# Searching crystals of four elements for a given band gap

Which of 12 crystals of four elements has a band gap of 3.18 eV, within 0.20 eV? The band gap is calculated with r2SCAN+rVV10 in the unnamed plane-wave code, one candidate at a time. The geometry of each crystal was taken from a previous relaxation with PBEsol. We already know the mean atomic mass of each candidate. The values are these:

```
candidate   structure  mean atomic mass (u)
Sc2AlGaO6          R3                  28.3
VNiSbO6            Cc                  36.4
NiPtSiGe       Pmn2_1                  88.6
La2AlGaO6         R-3                  47.1
Na4Co4As3P       Pmm2                  48.6
CoNiRuGe6        Imm2                  72.7
MnFe3CoNi3       Pmm2                  57.2
MgCdTeS          Pmm2                  74.1
Ti2MnSe2S2       C2/m                  53.2
HfSi4PbN8          Pm                  43.6
SiGe2SnO8         P-1                  35.0
Zr2TiPb3O9       Amm2                  66.4
```

For crystals of four elements, earlier results show that mean atomic mass and band gap mostly move in opposite directions: a higher mean atomic mass usually means a smaller band gap. The choice follows from this.

We begin with Sc2AlGaO6. Its band gap comes out as 5.47 eV.

The value exceeds the target, which points to a crystal with a higher mean atomic mass. La2AlGaO6 has 47.1 u, and its calculation gives 4.86 eV.

The result is above the target. We therefore turn to a crystal with a higher mean atomic mass, namely Zr2TiPb3O9 (66.4 u), and obtain 3.05 eV.

Since this result lies within the tolerance, this crystal is the one sought.